**Setting the volume per atom of TiSi (Cmmm) through adjustment of the biaxial strain in the (100) plane**

The question addressed here is which biaxial strain in the (100) plane gives TiSi (Cmmm) a volume per atom of 14.57 Å³, to within 0.02 Å³. Runs are carried out with PBEsol in GPAW. The available runs are restricted to 0, +1, +2 and +3 %.

Starting at +2 % yields 14.43 Å³. The value so far is too low. Since stretching a crystal usually gives it more volume, the next setting lies on the side this indicates, and +3 % gives 14.56 Å³. The target is reached to within tolerance, and the search ends.